At which biaxial strain in the (10-10) plane does MoSiC2 (P3m1) reach a mean nearest-neighbour distance of 1.9509 Å, within 0.0010 Å? This is determined by calculations with PBEsol in CP2K. Calculations are available only at 0, +1, +2 and +3 %.

Run 1: 0 %, result 1.9294 Å. +2 % is chosen next. The value so far is too low, and stretching a crystal usually moves its atoms apart. The run with +2 % gives 1.9433 Å. Fitting a straight line to the last two results puts the target near +3.1 %. The run at +3 %, the closest available setting, gives 1.9512 Å. This value meets the target within the tolerance, and the search is finished after three runs.